The question for Zr3NbO8 (P-4m2) is at which pressure its volume per atom reaches 10.81 Å³, within 0.01 Å³. We answer it with PBEsol calculations in VASP 6.6.1. The calculations can be done at 0, 1.5, 3 and 4.5 GPa and at no other settings.

The first run, at 3 GPa, gives 10.73 Å³.

Our current value was too low. Physics helps here: pressure lowers the volume per atom. That fixes the side of the next setting, 0 GPa, and the run there gave 10.89 Å³.

From a linear estimate through the last two points, the target lies near 1.5 GPa. We ran the closest available setting, 1.5 GPa, and obtained 10.81 Å³.

That result falls inside the tolerance, and the search ends after three runs.